**Which biaxial strain in the (0001) plane gives ZnBeS2 (P3m1) the wanted longitudinal speed of sound**

For ZnBeS2 (P3m1), the biaxial strain in the (0001) plane giving a longitudinal speed of sound of 6.35 km/s within 0.03 km/s is sought by calculation (PBEsol, Quantum ESPRESSO). Runs can be set up at -3, -1.5, 0, +1.5 and +3 %. Intermediate settings are not possible.

Run 1, at -1.5 %, gives 6.61 km/s. Above target. To find the direction, a second run at +1.5 %: 6.36 km/s. The target was 6.35 km/s, and this result is within tolerance. Done.